Using VASP 6.6.1 with HSEsol, we screen 13 single layers one by one for an ionisation energy of 6.6 eV within 0.1 eV. Before these calculations, each structure was relaxed with PBE. Each candidate's band gap, taken from earlier calculations, is listed in the table.

```
candidate,band gap (eV)
Al2SeS,2.731
Ge4Te3Se,1.270
PbO,3.384
ScSb3Te6,1.151
Ge2BrN,1.500
CrI3,2.073
Ti3Se5S,1.478
PbI2,3.188
ZrPtSe4,1.478
TiSnF8,6.040
La2Se2S,3.023
Bi2Sb2Te3SeS2,0.943
InCuSe2,2.053
```

The choice is guided by earlier results for single layers: those with a larger band gap mostly have a higher ionisation energy. The first candidate, La2Se2S, gives 7.4 eV. Since the value lies above the target, we turn to CrI3, whose band gap is smaller at 2.073 eV. It gives 6.6 eV. The search stops here: this is the crystal sought.